Among 15 crystals of space group R-3m, we look for a volume per atom of 31.0 Å³, within 0.9 Å³. Calculations with PBE in VASP 6.6.1 handle one candidate at a time.

The mean atomic mass of each candidate is known in advance, as the table shows:

| candidate | mean atomic mass (u) |
|---|---|
| Zn2O | 48.92 |
| Ga2S | 57.17 |
| Si3B2C2 | 18.56 |
| Ge2SbO3 | 52.50 |
| Sr2TeSe | 95.45 |
| ScB2N3 | 18.10 |
| Sn2Sb3Te2 | 122.56 |
| Li2H5 | 2.70 |
| Tl | 204.38 |
| SnO3 | 41.68 |
| Al4C3 | 20.57 |
| MgBr | 52.10 |
| MnSb | 88.35 |
| ZnSn2N3 | 57.47 |
| GaMo | 82.84 |

Earlier results for crystals of space group R-3m show a pattern. Those with a higher mean atomic mass mostly have a larger volume per atom. That helps steer the search. First up is Zn2O, with a result of 13.5 Å³. That is too low, so the next candidate should have a higher mean atomic mass. The choice is Sn2Sb3Te2, whose mean atomic mass is 122.56 u. It gives 31.0 Å³. It lies within the tolerance, so this is the crystal that was sought. The search took two runs.